### Which pressure gives V3MoO8 (Cm) the right mean nearest-neighbour distance

We want to find the pressure at which V3MoO8 (Cm) has a mean nearest-neighbour distance of 1.8092 Å, give or take 0.0010 Å. To get there, we run r2SCAN in the unnamed plane-wave code. Keep in mind that the choices are 0, 3, 6, 9 and 12 GPa. We can't do a run at any other setting.

The first run, at 9 GPa, gives 1.7928 Å.

The value so far is too low, and we know that pressure usually brings the atoms closer together. That points us to 3 GPa, which gives 1.8037 Å.

The linear estimate from the last two runs puts the target at about 0.0 GPa. At 0 GPa, the nearest option, we get 1.8095 Å.

This result meets the target within the tolerance, and with three runs made, we're finished.

Here are all the runs from above, in the order we did them.

| pressure (GPa) | mean nearest-neighbour distance (Å) |
|---|---|
| 9 | 1.7928 |
| 3 | 1.8037 |
| 0 | 1.8095 |